In this exercise, we look for the pressure at which K5LiSe3 (P-62m) has a band gap of 1.469 eV, to within 0.005 eV. The calculations use PBE+D3(BJ) in Quantum ESPRESSO. All calculations start from structures relaxed beforehand with PBE. The settings you can choose from are 0, 1, 2 and 3 GPa, and nothing in between can be run.

The calculation at 0 GPa comes out at 1.393 eV. With 2 GPa, the next run gives 1.469 eV. This is the only direction left, because the first run used the last setting at one end of the range and its value was too low. This is within the tolerance, so the search ends here.